# Minimum direct gap of Ga8Se5S3 (P3m1) as a function of biaxial strain in the (0001) plane

The aim is to find the biaxial strain in the (0001) plane at which the minimum direct gap of Ga8Se5S3 (P3m1) reaches 1.325 eV, within 0.030 eV. This is determined by calculations with PBEsol+D3(BJ) in GPAW 26.7.0 with local orbitals. Structural relaxation preceded these calculations and was performed with r2SCAN+D3(BJ). No settings other than -1, 0, +1 and +2 % are accessible to calculation.

At 0 %, the first run yields 1.089 eV. The result falls short of the target, but one run does not indicate the direction of change. A second run at +1 % gives 0.859 eV. A straight line through the last two runs reaches the target at about -1.0 %. The nearest available setting, -1 %, gives 1.315 eV. As this is within the tolerance of the target value, no further runs were made. The search required three runs.